For Al3Ni2Pt (Fmm2), the strain along [100] under uniaxial stress is sought at which the mean nearest-neighbour distance equals 2.4512 Å within a tolerance of 0.0020 Å. The mean nearest-neighbour distance is calculated with CHGNet 0.3.0 using the chgnet package. Calculations are available only at -2.4, -1.2, 0, +1.2 and +2.4 %.

A first calculation at 0 % yields 2.4415 Å. Because stretching a crystal usually moves its atoms apart, a value that is too low points to +1.2 % as the next setting. This run gives 2.4518 Å. The result meets the target of 2.4512 Å within the tolerance, so the search stops after two runs. By interpolation between the runs, the exact target of 2.4512 Å would correspond to about +1.13 %.